**Matching a target bulk modulus within crystals that contain tin**

We screened 15 crystals that contain tin for a bulk modulus of 104 GPa, within 5 GPa, by calculating one candidate at a time with r2SCAN+rVV10 in the unnamed plane-wave code.

Earlier calculations had provided the volume per atom for every candidate, as summarised in the following table.

| candidate | volume per atom (Å³) |
|---|---|
| SnPbO3 (Cmcm) | 13.86 |
| SnPbTe2 (P4/mmm) | 33.00 |
| SnPb2I6 (P-3m1) | 41.77 |
| GeSnTe (P2_1/m) | 31.49 |
| SnPb3Se4 (C2/m) | 31.04 |
| VSnSe4 (C2/m) | 23.38 |
| Ca4SnPbO8 (P2/m) | 13.27 |
| ZrTiSn2O6 (R3m) | 13.43 |
| ZnGe2SnO5 (P3m1) | 14.58 |
| HfAl2SnO6 (P4/mmm) | 9.95 |
| ZrTiSnPbO6 (R3m) | 13.39 |
| SnSeS (P3m1) | 24.68 |
| GeSn2Se2S (P3m1) | 24.92 |
| Sn3I5Br (P3m1) | 39.65 |
| Sn2SeS (Pmc2_1) | 25.95 |

Earlier results for crystals that contain tin showed that those with a larger volume per atom mostly had a lower bulk modulus. This trend guided the choice of candidates.

1. The search started with Sn2SeS and obtained 32 GPa.
2. The value lay below the target, and the search moved to a smaller volume per atom. The candidate ZrTiSn2O6, with a volume per atom of 13.43 Å³, gave 127 GPa.
3. A straight line through the last two results placed the target at a volume per atom of about 16.46 Å³. Of the remaining candidates, ZnGe2SnO5 came closest, with 14.58 Å³, and gave 56 GPa.
4. Since the value fell short of the target, the next candidate was chosen with a smaller volume per atom. The calculation for SnPbO3 (13.86 Å³) yielded 106 GPa.

This crystal was therefore identified as the one sought, and the search ended after four runs.